**Determination of the biaxial strain in the (001) plane that yields a prescribed volume per atom in CaCdO2 (P4/mmm)**

A sequence of runs with PET-OMAD-S in UPET 0.3.1 is carried out to identify the biaxial strain in the (001) plane at which the volume per atom of CaCdO2 (P4/mmm) equals 13.631 Å³ within 0.030 Å³. The settings considered here are restricted to 0, +1.2, +2.4 and +3.6 %.

The search is begun at 0 %, where 13.209 Å³ is found.
It is known that stretching a crystal usually gives it more volume. With the current value too low, the calculation was therefore repeated at +2.4 %, which yielded 13.633 Å³.
The target is thus reached within the tolerance, and the search was completed after two runs.